I look for an estimated Vickers hardness of 6.81 GPa, within 0.30 GPa, among 9 crystals that contain silicon. The calculations are done with SevenNet-0 in SevenNet 0.13.0, one crystal at a time.

From earlier calculations I already know the bulk modulus of each candidate:

| candidate | structure | bulk modulus (GPa) |
|---|---|---|
| Si3Ge5Sn2 | Imm2 | 54 |
| Si4GeSn2 | R3m | 59 |
| Si6GeSnC6 | R3m | 154 |
| Si2Ge3Sn | I-4m2 | 58 |
| Si2Sn2C | R3m | 57 |
| Si7Ge | P-4m2 | 88 |
| SiSn3 | P-4m2 | 48 |
| Si5SnC6 | P3m1 | 186 |
| SiGe9 | R3m | 49 |

Among crystals that contain silicon, a higher bulk modulus has mostly gone with a higher estimated Vickers hardness in earlier results, so I let that steer the search.

The first candidate is Si2Ge3Sn. It gives 2.86 GPa.

The result is too low. The next candidate should have a higher bulk modulus, so I take Si7Ge, with 88 GPa, and obtain 6.75 GPa.

This is close enough to the target of 6.81 GPa, so I stop here with this crystal after two runs.